## How to screen crystals of space group Fm-3m for a target band gap

Here we look for a crystal with a band gap of 2.645 eV, within 0.200 eV, among 10 crystals of space group Fm-3m. One candidate at a time is calculated with TASK using GPAW 26.7.0. One detail to keep in mind is that the crystal structures were relaxed with PBEsol before these calculations were made. Before starting, here is the mean atomic mass of each candidate, which is already known.

```
candidate	mean atomic mass (u)
Cs2PtCl6	74.8
Cs2TiCl6	58.5
RbLiTa2O6	55.0
Rb2PtCl6	64.3
Sr2ZrTiO6	41.0
Cs2NaScF6	44.8
Cs2TeI6	128.3
Mg2HfTiO6	37.1
Sr2ZrPbO6	57.0
Cs2NaYF6	49.2
```

Earlier results for crystals of space group Fm-3m show that those with a higher mean atomic mass mostly have a smaller band gap. We can use this to guide the choice.

The first candidate is Cs2TeI6, and its band gap comes out as 1.851 eV. This is too low, so a crystal with a lower mean atomic mass is taken next: Cs2PtCl6, with 74.8 u. It gives 2.583 eV. This crystal matches the target, which ends the search after two runs.